At which pressure does the lattice parameter c of LaAlO3 (R-3c) come to 13.0164 Å, within 0.0080 Å? Calculations with PBEsol in Quantum ESPRESSO answer this. Only the settings 0, 2, 4 and 8 GPa are available for this search.

A first run at 0 GPa returns 13.0602 Å. The value so far is too high. Since pressure usually shortens the lattice parameters, the search moves to 4 GPa, which gives 12.9799 Å. The last two runs, joined by a straight line, point to about 2.2 GPa. The search takes 2 GPa, the nearest available, and obtains 13.0191 Å. This lies within the tolerance, so the search stops here.

The following table gives all runs in the order in which they were made.

```
pressure (GPa)    c (Å)
0               13.0602
4               12.9799
2               13.0191
```